Among 15 films with (001) faces, one with an ionisation energy of 4.26 eV is sought. The tolerance is 0.20 eV. Candidates are calculated one after another with r2SCAN in VASP.

The table shows the mean nearest-neighbour distance for each candidate. These values were obtained in earlier calculations.

```json
[
  {"candidate": "KNaTe(001)", "crystal structure": "Pnma", "film": "9.2 Å", "mean nearest-neighbour distance (Å)": 3.1573},
  {"candidate": "SnS2(001)", "crystal structure": "Fd-3m", "film": "7.8 Å", "mean nearest-neighbour distance (Å)": 2.5160},
  {"candidate": "YbTe(001)", "crystal structure": "rock salt", "film": "9.3 Å", "mean nearest-neighbour distance (Å)": 3.1035},
  {"candidate": "YN(001)", "crystal structure": "rock salt", "film": "7.4 Å", "mean nearest-neighbour distance (Å)": 2.3714},
  {"candidate": "CaSe(001)", "crystal structure": "rock salt", "film": "5.9 Å", "mean nearest-neighbour distance (Å)": 2.9238},
  {"candidate": "GeSnO4(001)", "crystal structure": "I4_1/a", "film": "5.4 Å", "mean nearest-neighbour distance (Å)": 1.8299},
  {"candidate": "TaNO(001)", "crystal structure": "P2_1/c", "film": "7.7 Å", "mean nearest-neighbour distance (Å)": 1.9440},
  {"candidate": "InN(001)", "crystal structure": "rock salt", "film": "18.6 Å", "mean nearest-neighbour distance (Å)": 2.3228},
  {"candidate": "MgZnO2(001)", "crystal structure": "I4_1/amd", "film": "8.5 Å", "mean nearest-neighbour distance (Å)": 2.0970},
  {"candidate": "NaBF4(001)", "crystal structure": "Cmcm", "film": "3.4 Å", "mean nearest-neighbour distance (Å)": 1.5624},
  {"candidate": "PdSe2(001)", "crystal structure": "Pa-3", "film": "6.2 Å", "mean nearest-neighbour distance (Å)": 2.4685},
  {"candidate": "LaNbO4(001)", "crystal structure": "I4_1/a", "film": "11.7 Å", "mean nearest-neighbour distance (Å)": 1.9565},
  {"candidate": "SrSnTe2(001)", "crystal structure": "–", "film": "13 Å, Sn at the surface", "mean nearest-neighbour distance (Å)": 3.1126},
  {"candidate": "BaSe(001)", "crystal structure": "rock salt", "film": "6.7 Å", "mean nearest-neighbour distance (Å)": 3.2104},
  {"candidate": "CdO(001)", "crystal structure": "rock salt", "film": "14.1 Å", "mean nearest-neighbour distance (Å)": 2.3582}
]
```

For films with (001) faces, earlier results link mean nearest-neighbour distance and ionisation energy. A higher value of one mostly comes with a lower value of the other. The choice of candidates follows this.

The first run is for SnS2(001). It gives 6.21 eV. The value is above the target. The next candidate should have a larger mean nearest-neighbour distance. SrSnTe2(001) has 3.1126 Å, and it gives 4.95 eV. The result is too high. So the search turns to a larger mean nearest-neighbour distance. The choice is BaSe(001), at 3.2104 Å. Its result is 4.39 eV. The tolerance is met. The search ends after three runs.